Which of 16 films that contain germanium has an ionisation energy of 4.91 eV, to within 0.09 eV? We calculate the ionisation energy with PW91 in VASP 6.6.1, one candidate at a time. We did not relax the structures with the same method: that step had already been done with PBEsol. We start from values of band gap that were already calculated for every candidate:

| candidate | crystal structure | film | band gap (eV) |
|---|---|---|---|
| Sr2Ca2SiGe(100) | Pmn2_1 | 9.8 Å | 0.25 |
| Ge2SiN4(010) | P2_1/m | 7.6 Å | 0.97 |
| Si3GeC2(110) | C222_1 | 13.6 Å | 0.59 |
| SiGe(110) | zinc blende | 9.8 Å, H-capped | 1.10 |
| SiGe4Sn(11-20) | P3m1 | 8.2 Å, H-capped | 0.97 |
| GeSnO4(010) | P2_1/c | 4.6 Å | 2.07 |
| SiGe3(11-20) | P3m1 | 11.9 Å, H-capped | 0.93 |
| Sc2GeTe2Se2(010) | Imm2 | 8.5 Å | 0.56 |
| SiGeSn2(11-20) | R3m | 8.5 Å, H-capped | 0.74 |
| SiGeN2O(100) | P2_1 | 9.6 Å | 2.90 |
| Si3Ge(11-20) | R3m | 5.8 Å, H-capped | 1.49 |
| Ge2Sb2Te5(010) | Cm | 12.0 Å | 0.42 |
| Ge2SnTe2Se(010) | Cm | 10.4 Å | 0.42 |
| Cu2GeS3(010) | Cc | 16.7 Å | 0.45 |
| Cs2GeCl6(111) | Fm-3m | 5.9 Å | 2.52 |
| TaGe2Sb(11-20) | R3m | 3.7 Å | 0.51 |

For films that contain germanium, earlier results suggest that band gap and ionisation energy mostly rise together. A candidate with a larger band gap is therefore likely to have a higher ionisation energy, and we choose accordingly.

We begin with Sc2GeTe2Se2(010), for which the calculation gives 4.76 eV.

Since we are below the target, we choose a crystal with a larger band gap. Si3GeC2(110), at 0.59 eV, gives 4.78 eV.

The result is below the target. We therefore try SiGe3(11-20), with a larger band gap of 0.93 eV, and obtain 4.46 eV.

The result for SiGe3(11-20) moved away from the target, against the rule of thumb, so the band gap is not all that counts. We continue the search. We fall short of the target, so the next candidate is SiGe(110), with a larger band gap of 1.10 eV. Its result is 4.59 eV.

By a straight-line estimate, we want a band gap of about 1.52 eV. The remaining candidate closest to this is Si3Ge(11-20), at 1.49 eV, and it gives 4.85 eV.

This is the crystal we were looking for, and the search ends here after five runs.